The goal is a crystal with a minimum optical phonon frequency of 164.7 cm⁻¹, within 4.0 cm⁻¹, from among 14 crystals with the Heusler structure. Each candidate is computed separately using LDA in VASP 6.6.1. For each candidate, the volume per atom is already available from previous calculations.

```
candidate  volume per atom (Å³)
Ni2AuSn                  13.877
LiPdSn2                  18.080
NaLi2Sb                  18.483
Ni2CuSn                  12.465
AgAuPd2                  15.298
ScHgPd2                  16.542
TiNbRu2                  14.536
AlNi2W                   12.209
CrCo2Si                  10.520
NbAlOs2                  14.606
NaLi2Bi                  19.648
LiGa2Rh                  13.060
NaLi2As                  15.422
Al2AuPd                  14.611
```

Previous results for crystals with the Heusler structure relate the two properties. Those with a larger volume per atom mostly have a lower minimum optical phonon frequency, and this directs the choice.

For the first candidate, NbAlOs2, the calculated minimum optical phonon frequency is 190.8 cm⁻¹.

The value lies above the target. Next comes NaLi2As, which has a larger volume per atom, namely 15.422 Å³, and gives 162.7 cm⁻¹.

The target was 164.7 cm⁻¹. This crystal meets it within the tolerance, so the search stops here.